# Searching crystals that contain nitrogen for a wanted band gap

Which of 12 crystals that contain nitrogen has a band gap of 1.93 eV, within 0.10 eV? The band gap was calculated with PBEsol in Quantum ESPRESSO 7.5, one candidate at a time. The table lists the mean nearest-neighbour distance of the candidates, as obtained in earlier calculations.

| candidate | structure | mean nearest-neighbour distance (Å) |
|---|---|---|
| Li4Zn4P3N | P-43m | 2.242 |
| SrBe2N2 | I4/mcm | 1.857 |
| TiZnN2 | P3m1 | 1.972 |
| Al2GaInN4 | I-4 | 1.934 |
| HfMoN2 | Pmm2 | 2.196 |
| Si3N4 | I-43d | 1.746 |
| ScGaN2 | Fd-3m | 2.161 |
| ScAlBN3 | P3m1 | 1.763 |
| ZrVW2N2 | Amm2 | 2.016 |
| HfNbCrN3 | P3m1 | 2.137 |
| LiHgN | half-Heusler | 2.349 |
| TiMoN | Imma | 2.022 |

The choice is guided by earlier results for crystals that contain nitrogen. In these, crystals with a larger mean nearest-neighbour distance mostly have a smaller band gap.

1. First in line is ZrVW2N2. Its band gap is 0.00 eV.
2. Since the value is too low, the next candidate should have a smaller mean nearest-neighbour distance. That is ScAlBN3, at 1.763 Å, and it yields 2.66 eV.
3. A linear estimate from the last two results points to a mean nearest-neighbour distance near 1.832 Å. The closest remaining candidate is SrBe2N2, at 1.857 Å, which yields 1.96 eV.

This crystal meets the target of 1.93 eV and is the one we wanted. The search took three runs.